This section determines, by PET-OMat-S calculations in UPET 0.3.1, the share of Mo replaced by Cr that brings the density of TiMoN2 (P-6) to 5.6 g/cm³ with a tolerance of 0.1 g/cm³. The set of permitted settings is limited to 0, 33.3, 66.7 and 100 %, and any run must use one of these.

Run one is made at 0 % and gives 6.7 g/cm³. The first run was made at one end of the range of settings, and its value came out too high. Only settings on one side of it therefore remain, so 33.3 % was run next, giving 6.3 g/cm³.

The last two points, joined by a straight line, meet the target at around 92 %. Taking the nearest available setting, 100 %, the result is 5.6 g/cm³. With this the target of 5.6 g/cm³ is met to within tolerance, and no further runs are needed.